Here, 12 crystals of space group Imm2 are candidates for a band gap of 0.484 eV, with a tolerance of 0.070 eV. Their band gaps are calculated singly with rSCAN, run in GPAW, until one fits. The atomic positions and cell shapes come from a prior relaxation at the r2SCAN level.

For each candidate, the mean atomic mass is available in advance, as shown here.

\begin{tabular}{lr}
\hline
candidate & mean atomic mass (u) \\
\hline
CsRbPdIBr5 & 95 \\
Al5As3P2 & 42 \\
CsRbPdBr5Cl & 84 \\
GaIn2P3 & 65 \\
Al2InAsP2 & 51 \\
Al2GaAsP2 & 43 \\
HfTa2NbO8 & 63 \\
In2BAsP2 & 63 \\
Cu2GeTe3 & 97 \\
In5As3P2 & 86 \\
Al2InSbP2 & 59 \\
HfTiSn2O8 & 49 \\
\hline
\end{tabular}

In crystals of space group Imm2, as earlier calculations show, a higher mean atomic mass mostly coincides with a smaller band gap. The search takes this tendency as its guide.

For GaIn2P3, the first crystal examined, the result is 1.252 eV.

Since the value is too high, the next candidate should have a higher mean atomic mass. CsRbPdBr5Cl, with 84 u, gives 0.741 eV.

The target should lie near a mean atomic mass of 94 u, by a straight line through the last two results. CsRbPdIBr5 has 95 u, the nearest value left. The calculation gives 0.445 eV.

That matches the target of 0.484 eV, so this crystal is the one being looked for.